### Minimum direct gap of Zn5Te4Se (Cm) as a function of strain along [001] under uniaxial stress

Below, the strain along [001] under uniaxial stress is varied for Zn5Te4Se (Cm) until its minimum direct gap lies within 0.01 eV of 0.71 eV. The calculations were done in GPAW with LDA. The structures used here are not relaxed with the same method. They were relaxed earlier with r2SCAN. Results can be looked up for the settings 0, +1, +2 and +3 %, but not for any intermediate setting.

A first calculation at 0 % yields 0.88 eV. With the first run at the edge of the range and its value too high, there is just one direction left. We continue with +2 % and obtain 0.77 eV. A straight line through the last two runs reaches the target at about +3.1 %. The nearest setting available is +3 %, which gives 0.71 eV. This is within the tolerance, so the search stops here.